## Finding the pressure that gives BaS (rock salt) a chosen elastic constant C11

At which pressure does the elastic constant C11 of BaS (rock salt) reach 120.9 GPa, within 0.8 GPa? Calculations with PBEsol in Quantum ESPRESSO answer this. The choice is limited to 0, 0.5, 1 and 1.5 GPa, since runs are possible only there.

The search starts at 1 GPa, which gives 115.8 GPa.

This is too low, and one run does not show which way to go, so a second run follows at 1.5 GPa. It gives 121.2 GPa. This meets the target of 120.9 GPa within the tolerance after two runs.